The aim is to find, among 12 crystals that contain carbon, one with a minimum direct gap of 2.0 eV, within 0.2 eV. Candidates are calculated one at a time with GLLB-SC in GPAW 26.7.0. The crystal structures had been relaxed with HSE06 before these calculations. The table lists the mean atomic mass of each candidate, which is already known.

| candidate | structure | mean atomic mass (u) |
|---|---|---|
| CuCSN | P6_3mc | 30.41 |
| SiC | P6_3mc | 20.05 |
| K2CO3 | P6_3/mcm | 23.03 |
| SiC | P3m1 | 20.05 |
| Sc2SeC | R3m | 45.22 |
| Si3GeC2 | Cmc2_1 | 30.15 |
| Li2CO3 | P6_3/mcm | 12.31 |
| CuCSN | R3m | 30.41 |
| Na2CO3 | P6_3/mmc | 17.66 |
| MgCN2 | R-3m | 16.08 |
| Hf2CN4 | P-3m1 | 60.72 |
| Na2CO3 | P6_3/mcm | 17.66 |

In earlier results for crystals that contain carbon, crystals with a higher mean atomic mass mostly show a smaller minimum direct gap, and the candidates are chosen accordingly.

For the first candidate, CuCSN (R3m), the result is 4.2 eV.

Since the result is too high, Sc2SeC is chosen for its higher mean atomic mass (45.22 u). It gives 1.9 eV.

This matches the target of 2.0 eV within the tolerance, and after two runs the crystal sought has been found.